# The density of states near the Fermi level of MnNi (R-3m) as a function of biaxial strain in the (0001) plane: work so far

Using LDA in VASP, we search for the biaxial strain in the (0001) plane that brings the density of states near the Fermi level of MnNi (R-3m) to 1.562 states/eV per atom, accepting any result within 0.009 states/eV per atom. The available settings are -3, -1.5, 0, +1.5 and +3 %, and any answer must come from this list.

The first run, at 0 %, gives 1.617 states/eV per atom. The value is above the target. With only one point we cannot yet see the direction, so the next run was at +1.5 %, giving 1.666 states/eV per atom. The last two runs define a straight line that crosses the target at about −1.7 %. At −1.5 %, the closest setting we can use, the result is 1.582 states/eV per atom. The change went the right way but fell short. Moving on to −3 % gives 1.559 states/eV per atom. That meets the target of 1.562 states/eV per atom within the tolerance, which ends the search after four runs.